# Choice of biaxial strain in the (110) plane to reach a specified minimum direct gap for MgO (rock salt)

For MgO (rock salt), the biaxial strain in the (110) plane is sought at which the minimum direct gap equals 8.076 eV within 0.050 eV. The search uses GLLB-SC as implemented in GPAW. Structural relaxation was carried out separately, with r2SCAN, before the present calculations were run. The set of permitted settings is limited to 0, +1.2, +2.4 and +3.6 %, and any run must use one of these.

At 0 %, the starting point, the result is 8.398 eV. The first run was made at one end of the range of settings, and its value came out too high. Only settings on one side of it therefore remain, so +2.4 % was run next, giving 7.791 eV. The last two points, joined by a straight line, meet the target at around +1.3 %. Taking the nearest available setting, +1.2 %, the result is 8.094 eV. With this the target of 8.076 eV is met to within tolerance, and no further runs are needed.

The runs described above are listed in the table below in the order in which they were carried out.

```
strain (%)  minimum direct gap (eV)
0                             8.398
2.4                           7.791
1.2                           8.094
```